The task: find one of 10 crystals of space group Cmmm that contain platinum whose mean nearest-neighbour distance is 2.65 Å, within 0.01 Å. We calculate candidates one by one with SevenNet-0 in SevenNet.

For all candidates the mean atomic mass is known in advance. Here it is:

| candidate | mean atomic mass (u) |
|---|---|
| Fe7NiPt8 | 125.64 |
| Co2NiPt | 92.91 |
| Fe7CoPt8 | 125.66 |
| FeNi6Pt | 75.39 |
| Fe2Ni2PdPt3 | 115.09 |
| Co3Cu2Pt | 83.16 |
| Mn2Co3Pt | 80.29 |
| YbPd3Pt2 | 147.08 |
| ZnPt3O6 | 74.66 |
| Al4Co2PtRu | 65.24 |

We draw on earlier results for crystals of space group Cmmm that contain platinum. In these, a higher mean atomic mass mostly means a larger mean nearest-neighbour distance. That steers the choice.

Candidate one is YbPd3Pt2. The calculation gives 2.74 Å. The result lies above the target. The next candidate needs a lower mean atomic mass. We take Fe7CoPt8 (125.66 u) and get 2.65 Å. This is within the tolerance of the target, and the search stops after two runs.